Target: a density of 11.8 g/cm³, within 0.3 g/cm³. Candidates: 13 crystals of space group I4/mmm that contain palladium. Method: EAM in LAMMPS, one calculation at a time. For each candidate the mean atomic mass is available in advance:

```
candidate  mean atomic mass (u)
MgPd2Pt5                    152
CuPd3                        96
Co2Pd                        75
Au2Pd                       167
Fe2PdPt5                    149
AgPd3                       107
CoNi2Pd                      71
AuPd3                       129
Cu3Pd5                       90
Fe3Pd4Pt                     99
Ni5Pd3                       77
PdPt3                       173
Au3Pd                       174
```

Earlier data on crystals of space group I4/mmm that contain palladium help here. Those with a higher mean atomic mass tend to have a higher density. So the mean atomic mass points to the next candidate.

Co2Pd is calculated first. It gives 9.9 g/cm³. Since the result is too low, the next candidate has a higher mean atomic mass. This is CuPd3, with 96 u. Its result: 11.3 g/cm³. Linear estimate from the last two results: a mean atomic mass of about 104 u. The nearest remaining candidate is AgPd3 (107 u). Result: 11.7 g/cm³. This is the crystal that was sought.